**A screen of crystals that contain tungsten for a chosen mean nearest-neighbour distance**

We search 13 crystals that contain tungsten for one with a mean nearest-neighbour distance of 2.7849 Å to within 0.0300 Å. Candidates are calculated one after another using r2SCAN in VASP.

Each candidate's mean atomic mass is available beforehand and is shown below.

```
candidate,structure,mean atomic mass (u)
V4W4Si3Sn,P-43m,95.2
TaNbAl12W2,Pmmm,60.3
AuW,CsCl type,190.4
WSb2,C2/m,142.5
Zr3W2N5,P-6m2,71.1
Ca2CoWO6,Fm-3m,41.9
BaCaCoWO6,F-43m,51.6
Nb3WMo3,R3m,107.2
Sr2CuWO6,Fm-3m,51.9
Ta2WMoP4,P3m1,95.7
WMo3N4,P2/m,66.0
TaW3N4,Amm2,98.6
Pd5Pt3W4,C2,154.4
```

The choice of the next candidate follows a tendency seen in earlier results for crystals that contain tungsten, where a higher mean atomic mass mostly goes with a larger mean nearest-neighbour distance.

The search begins with Ca2CoWO6. Its mean nearest-neighbour distance is 2.0871 Å. With the result below the target, we continue with WSb2, whose mean atomic mass is higher at 142.5 u. It gives 2.7907 Å. With this result, the crystal sought has been found, after two runs in total.